**A search over the share of Mg replaced by Zn for a desired entropy at 298 K in NaMgAs (P4/nmm)**

For NaMgAs (P4/nmm), the share of Mg replaced by Zn is to be found at which the entropy at 298 K equals 34.8 J/(K·mol of atoms) within 0.2 J/(K·mol of atoms). To this end, a series of calculations is performed in VASP with PBEsol. Runs were possible at 0, 25, 50, 75 and 100 % only, and the discussion below is confined to these settings.

The first calculation, at 100 %, gives 37.2 J/(K·mol of atoms). The value obtained at the extreme setting used first is too high. This leaves only the settings on one side to be examined, beginning with 75 %, for which the calculation gives 36.3 J/(K·mol of atoms). A linear estimate based on the last two runs places the target near 33 %. The closest setting that can be used is 25 %, and there the result is 34.8 J/(K·mol of atoms). This meets the target: at 25 %, the value is 34.8 J/(K·mol of atoms), after three runs in total.

The entries below correspond to the runs just described and are given in the order of execution.

| share replaced (%) | entropy at 298 K (J/(K·mol of atoms)) |
|---|---|
| 100 | 37.2 |
| 75 | 36.3 |
| 25 | 34.8 |